The target is a Fermi velocity of 7.874 ×10⁵ m/s (within 0.040 ×10⁵ m/s) for Rh (fcc). Calculations with HSE06 in the unnamed plane-wave code locate the required biaxial strain in the (110) plane. We considered exclusively the values -2, -1, 0, +1 and +2 %.

The first run, at 0 %, gives 8.123 ×10⁵ m/s. Above target after one run, the search continues at -2 %, with a result of 8.238 ×10⁵ m/s. The last step went the wrong way, so +1 %, on the other side, is next. It gives 7.950 ×10⁵ m/s. A straight line through the last two runs reaches the target near +1.8 %. The nearest available setting, +2 %, gives 7.762 ×10⁵ m/s. Between the adjacent settings +1 % and +2 %, the results enclose the target of 7.874 ×10⁵ m/s. Neither lies within the tolerance, however. The best available setting is +1 %, giving 7.950 ×10⁵ m/s. A linear estimate puts the target at roughly +1.4 %.